We look for the biaxial strain in the (001) plane that brings the volume per atom of Hf2Pd (I4/mmm) to 19.188 Å³, within 0.009 Å³, calculating each setting with r2SCAN in the unnamed plane-wave code. Only the settings -1, -0.5, 0, +0.5 and +1 % are available, so the search is limited to these values.

Run one is at 0 %. It gives 19.270 Å³.

Because stretching a crystal usually gives it more volume and the current value is too high, the next setting to try is -0.5 %. This yields 19.207 Å³.

The step helped but was too small. A run further along, at -1 %, gives 19.164 Å³.

The search stops here. The results for -1 % and -0.5 %, adjacent settings, enclose the target of 19.188 Å³, but neither is close enough. We record -0.5 %, with 19.207 Å³, as the closest, and estimate by linear interpolation that the target would be reached at about -0.72 %.